We search 17 crystals of space group I4/m that contain nitrogen for a density of 9.78 g/cm³, within 0.30 g/cm³, calculating one candidate after another with PBEsol in VASP. We already have the mean atomic mass of each candidate, shown below.

| candidate | mean atomic mass (u) |
|---|---|
| YSc4N5 | 34 |
| V4N5 | 30 |
| VW4N5 | 86 |
| Zr4HfN5 | 61 |
| Sc4InN5 | 36 |
| Nb4N5 | 49 |
| Zr4CrN5 | 49 |
| ZrHf4N5 | 88 |
| Sc4GaN5 | 32 |
| TaNb4N5 | 62 |
| YIn4N5 | 62 |
| YAl4N5 | 27 |
| Hf4CrN5 | 84 |
| Nb4VN5 | 49 |
| Nb4CN4 | 49 |
| Ti4CrN5 | 31 |
| Ta4N5 | 88 |

We can use what is known for crystals of space group I4/m that contain nitrogen. In earlier results, those with a higher mean atomic mass mostly had a higher density, so that is how we pick.

The first candidate is YSc4N5, and its density comes out as 4.75 g/cm³.

The result falls short, so we pick TaNb4N5, whose mean atomic mass is higher at 62 u. We get 9.80 g/cm³.

The search stops with this crystal, since it is the one we were looking for.